### Zn2Cd3S5 (R3m): setting the volume per atom by strain along [11-20] under uniaxial stress

Sought here is the strain along [11-20] under uniaxial stress that gives Zn2Cd3S5 (R3m) a volume per atom of 22.734 Å³ within 0.020 Å³. The values come from Stillinger-Weber in LAMMPS 22 Jul 2025. At settings other than -2, -1, 0, +1 and +2 %, no runs can be done.

A first calculation at +2 % returns 22.848 Å³.

It is known that stretching a crystal usually gives it more volume. With the current value too high, that points to +1 %, and the run there gives 22.744 Å³. The target of 22.734 Å³ is met within the tolerance, and the search is complete after two runs.